Which of these 9 crystals of space group Fd-3m comes to a volume per atom of 8.09 Å³, within 0.30 Å³? Each is calculated in turn with PBE using the unnamed plane-wave code. For every candidate, the mean atomic mass is known in advance:

```
candidate  mean atomic mass (u)
Be                         9.01
Ga3O4                     39.02
CuGe                      68.09
GaN                       41.87
BiSe4                    104.97
TlH4                      41.68
PtGe                     133.86
Ta                       180.95
TaBe                      94.98
```

Earlier results for crystals of space group Fd-3m show that those with a higher mean atomic mass mostly have a larger volume per atom. This guides the choice among the candidates. Starting with PtGe, we obtain a volume per atom of 16.72 Å³. To lower the result, we choose GaN, whose mean atomic mass of 41.87 u is lower. The calculation gives 11.87 Å³. The result is above the target. We turn to Be, whose mean atomic mass is lower at 9.01 u, and obtain 8.16 Å³. That settles the search: this crystal is the one wanted.